# Candidates among crystals of space group I-4 for a required minimum direct gap

Among 17 crystals of space group I-4, a crystal with a minimum direct gap of 3.72 eV (tolerance 0.10 eV) is sought. Candidates are calculated one after the other with PBE using VASP 6.6.1.

The mean atomic mass of each candidate is already known and is listed below.

\begin{tabular}{lr}
\hline
candidate & mean atomic mass (u) \\
\hline
CaLa4HgSe8 & 102.01 \\
BaSrZrSnO6 & 53.09 \\
CaLa4CdSe8 & 95.71 \\
LaLuNb2O8 & 52.31 \\
K2HgSiSe4 & 77.84 \\
ZrHfTiGeO8 & 43.18 \\
ZnIn2Te4 & 115.06 \\
In5AsP4 & 77.29 \\
AlCuSi2N4 & 25.34 \\
LiLaZrHfO6 & 51.16 \\
VAlSn2O8 & 36.94 \\
ZnHgSiSe4 & 87.13 \\
Mg2SiSnN4 & 31.43 \\
ScAsO4 & 30.65 \\
Si9C & 26.48 \\
ZrHfGe2O8 & 45.25 \\
Hf5SiN8 & 73.76 \\
\hline
\end{tabular}

In earlier results for crystals of space group I-4, the mean atomic mass and the minimum direct gap mostly change in opposite directions: a higher mean atomic mass is accompanied by a smaller minimum direct gap. The choice of candidates follows this trend.

The search is begun with CaLa4CdSe8, for which 1.29 eV is obtained. Since the result is too low, a lower mean atomic mass is required. The candidate ZrHfGe2O8 (45.25 u) gives 4.03 eV. A straight line through the last two results puts the target at a mean atomic mass of about 50.96 u. Of the remaining candidates, LiLaZrHfO6 comes nearest (51.16 u) and gives 3.81 eV. This crystal is accordingly taken as the one that was looked for, and no further crystals are examined.